Finding the pressure at which ScNbO4 (P-4m2) reaches a target volume per atom

The volume per atom of ScNbO4 (P-4m2) should come to 9.95 Å³, within 0.04 Å³. Calculations in GPAW with PBE show at which pressure this happens. Runs are possible only at 0, 4, 8 and 16 GPa.

At 0 GPa, the first result is 10.77 Å³. The current result is too high. It is known that pressure lowers the volume per atom. This points to 8 GPa, which gives 10.30 Å³. The last two runs, joined by a straight line, point to about 14.0 GPa. The next run, at 16 GPa, the nearest available setting, gives 9.94 Å³. That is within the tolerance. The search ends after three runs.

All runs described above appear here in the order of their execution.

| pressure (GPa) | volume per atom (Å³) |
|---|---|
| 0 | 10.77 |
| 8 | 10.30 |
| 16 | 9.94 |